Question: at which biaxial strain in the (0001) plane does the density of AgInTe2 (P3m1) reach 5.73 g/cm³, within 0.01 g/cm³? Calculations with MACE-MPA-0 in MACE 0.3.16 answer it. The set of possible settings is fixed. It consists of -1.6, -0.8, 0, +0.8 and +1.6 %.

Start at -0.8 %. Result: 5.69 g/cm³. Because stretching a crystal usually lowers its density and the current value is too low, the next setting to try is -1.6 %. This yields 5.75 g/cm³. No setting meets the tolerance. -1.6 % and -0.8 % are neighbouring settings. The target 5.73 g/cm³ lies between their results, but neither result is close enough. The closer one is -1.6 %, with 5.75 g/cm³. A straight line between the two results reaches the target at about -1.33 %.